## A search among crystals that contain aluminium for a chosen elastic constant C44

This search looks among 9 crystals that contain aluminium for an elastic constant C44 of 46.7 GPa within 2.0 GPa. Candidates are taken one by one, and each is calculated with PET-MAD-S 1.6 in UPET 0.3.1. For each candidate, the volume per atom is available from earlier calculations:

```
candidate,structure,volume per atom (Å³)
Al5P3N2,R3m,16.07
AlCuTe2,R-3m,22.67
AlGa4As3N2,R3m,17.64
BaAlGa,P-6m2,29.71
Al3Sb2As,P3m1,27.29
Al5PtW2,P4/mmm,15.12
TiAlIrRu,P4mm,14.07
AlGa2In3P6,P3m1,23.02
AlGaBi2,P-4m2,32.25
```

Among crystals that contain aluminium, a larger volume per atom has mostly gone with a lower elastic constant C44 in earlier results. This guides which candidate to try next.

The first candidate is AlGaBi2, and its elastic constant C44 comes out as 31.0 GPa. Because the last result is too low, the next choice is BaAlGa, a crystal with a smaller volume per atom (29.71 Å³). It gives 24.6 GPa. Contrary to the rule of thumb, BaAlGa takes us away from the target. More than the volume per atom is at play, so the search continues. Because the last result is too low, the next choice is AlGa2In3P6, a crystal with a smaller volume per atom (23.02 Å³). It gives 31.8 GPa. This is too low, so we move to a crystal with a smaller volume per atom: AlGa4As3N2, with 17.64 Å³. It gives 47.8 GPa. This matches the target of 46.7 GPa within the tolerance, so this crystal is the one we were looking for, found after four runs.